### Adjustment of share of Ge replaced by C to set the mean nearest-neighbour distance of Si5Ge3Sn2 (Cm)

The mean nearest-neighbour distance of Si5Ge3Sn2 (Cm) was to be brought to 2.1865 Å, within 0.0300 Å, by choice of the share of Ge replaced by C. The runs used PBEsol in CP2K 2026.2. Only the settings 0, 33.3, 66.7 and 100 % were available for the runs.

At 0 %, the first run gave 2.4418 Å. With the first run already at the end of the available settings and its result too high, only one side was left to search. The run at 66.7 % followed and gave 2.1019 Å. The target lay between the results at 0 % and 66.7 %, so the next run was made at 33.3 %, between the two. It gave 2.2533 Å. Results for 33.3 % and 66.7 %, neighbouring settings, fell on either side of 2.1865 Å, both outside the tolerance, so no setting was found. The result for 33.3 %, 2.2533 Å, was the closest. On a straight line between the two results the target would be reached at about 48 %.